Using LAMMPS 22 Jul 2025 and rigid-ion Morse, we search for the pressure at which SrSnO3 (Imma) reaches a density of 6.54 g/cm³ within 0.02 g/cm³. Calculations are available only at the following settings: 0, 2.5, 5, 7.5 and 10 GPa.

Starting at 0 GPa, the calculation yields 6.31 g/cm³.

So far the result is too low. We know that pressure raises the density. Following that, the next run uses 2.5 GPa and yields 6.41 g/cm³.

Fitting a straight line to the last two results puts the target at roughly 5.7 GPa. Running at 5 GPa, the nearest setting, gives 6.51 g/cm³.

Moving further in the same direction, to 7.5 GPa, we obtain 6.60 g/cm³.

Here the search ends without success. The results for 5 GPa and 7.5 GPa, two neighbouring settings, bracket the target of 6.54 g/cm³, and neither is close enough. We report 5 GPa as the closest, with 6.51 g/cm³. A straight line between the two would reach the target at about 5.8 GPa.